To establish the biaxial strain in the plane normal to [001] that gives SiC (P6_3mc) a minimum direct gap of 3.14 eV, within 0.01 eV, a series of LDA calculations is run in the unnamed plane-wave code. Calculations are available only at -3, -2.25, -1.5 and 0 %.

A first calculation at 0 % yields 3.31 eV. A value that is too high at the very edge of the range leaves only one direction open. Accordingly, -2.25 % is tried next, with a result of 3.21 eV. A straight line through the last two runs reaches the target at about -3.82 %. The nearest available setting lies at -3 %, where the result is 3.15 eV. With this result inside the tolerance, the search is complete after three runs.